This entry looks for the biaxial strain in the (0001) plane at which Ba6GeTeN2 (P-6m2) has a mean nearest-neighbour distance of 2.935 Å, within 0.001 Å. The runs use PBE in VASP 6.6.1. Only -1, -0.5, 0, +0.5 and +1 % can be used as settings.

The search starts at 0 %. The result there is 2.923 Å. The last result was too low. The choice of the next setting follows from the fact that stretching a crystal usually moves its atoms apart. That setting is +0.5 %. It yields 2.929 Å.

A straight line through the last two runs reaches the target at about +1.00 %. The nearest available setting is +1 %. It gives 2.935 Å. This lies close enough to the target of 2.935 Å. The search stops after three runs.